Using PBE in VASP, we calculate the volume per atom of 12 crystals of three elements one at a time until one lies within 0.40 Å³ of 27.67 Å³.

Each candidate's mean atomic mass is already available. The table lists it.

```
candidate,structure,mean atomic mass (u)
VCuSi3,cubic perovskite,39.7
Ga4SbAs,P-6m2,79.3
VSbS4,F-43m,50.2
Al3Si2I,R-3m,44.0
Hf3NbO,R-3m,128.9
CaSn2Se3,I4/mmm,85.7
BaCaS2,P4/mmm,60.4
Sb2P3H,P4/mmm,56.2
DyBe2F2,P-6m2,43.7
TiSnS4,P6/mmm,49.1
Sr2HfO2,P4/mmm,77.1
Sc2SO,P4/mmm,34.5
```

Earlier results for crystals of three elements show that those with a higher mean atomic mass mostly have a larger volume per atom. This guides the choice of the next candidate.

1. Starting with Al3Si2I, we get 22.41 Å³.
2. We need a higher value and therefore a higher mean atomic mass. The next candidate, Sr2HfO2 (77.1 u), yields 27.45 Å³.

This crystal is the one that was looked for, and the search ends.